We look for the strain along [0001] under uniaxial stress that brings the mean nearest-neighbour distance of Sc2GaIn2N5 (R3m) to 2.245 Å, allowing a deviation of 0.001 Å. Each run uses PBEsol in the unnamed plane-wave code. We are restricted to runs at 0, +1, +2 and +3 %.

Starting at +2 %, we obtain 2.240 Å. It is known that stretching a crystal usually moves its atoms apart. Since the value so far is too low, this points the search toward +3 %, and that setting gives 2.245 Å. This meets the target of 2.245 Å within the tolerance, and the search ends.